Question: at which pressure does CdF2 (fluorite) reach a minimum optical phonon frequency of 252 cm⁻¹, to within 3 cm⁻¹? The answer comes from PBEsol calculations run in VASP. Keep in mind that results exist only at 0, 2.5, 5 and 10 GPa.

A first calculation at 0 GPa comes out at 223 cm⁻¹.

At the end of the range, the first run gave a value that is too low. That leaves settings on one side only. Next is 2.5 GPa, which gives 238 cm⁻¹.

Drawing a straight line through the last two results puts the target near 4.8 GPa. The nearest setting we can use is 5 GPa, with a result of 251 cm⁻¹.

It is within the tolerance, so the search is done after three runs.